Which of 8 crystals that contain sulfur reaches a minimum direct gap of 0.41 eV, within 0.02 eV? Each candidate is calculated in turn with LDA in SIESTA 5.4.2. Structural relaxation had been carried out separately, with r2SCAN. The mean atomic mass of each candidate is already known and is listed below.

\begin{tabular}{lrr}
\hline
candidate & structure & mean atomic mass (u) \\
\hline
NaGaHg2Se3S & Cm & 95.36 \\
BaZrS3 & Pnma & 64.95 \\
OsS2 & Pnnm & 84.78 \\
ZrS2 & Fd-3m & 51.78 \\
Mg3Zn5S8 & Pm & 41.02 \\
FeS2 & Pnnm & 39.99 \\
Cd3Se2S & P3m1 & 87.87 \\
Cd2SeS & P3m1 & 83.96 \\
\hline
\end{tabular}

Earlier results for crystals that contain sulfur show that those with a higher mean atomic mass mostly have a smaller minimum direct gap. The choice of candidate follows this rule. First, OsS2 is calculated, giving 0.79 eV. Too high. Moving to a higher mean atomic mass, the next candidate is NaGaHg2Se3S (95.36 u), which gives 0.41 eV. The target of 0.41 eV is met by NaGaHg2Se3S, with 0.41 eV.